At what biaxial strain in the (100) plane does the density of states near the Fermi level of Zr2TaMoC4 (C2/m) reach 0.303 states/eV per atom, within 0.005 states/eV per atom? To be settled by RPBE calculations in SIESTA 5.4.2. Before these runs the structures were relaxed with a different method, r2SCAN. Possible settings for the runs: -3, -1.5, 0, +1.5 and +3 % only.

At +1.5 % the result is 0.376 states/eV per atom. That is above the target. With only one point the direction is unclear, so a second run at −1.5 %, giving 0.328 states/eV per atom. The last two runs, joined by a straight line, meet the target at roughly −3.1 %. Using −3 %, the nearest available, gives 0.303 states/eV per atom. Inside the tolerance, so search finished. Total: three runs.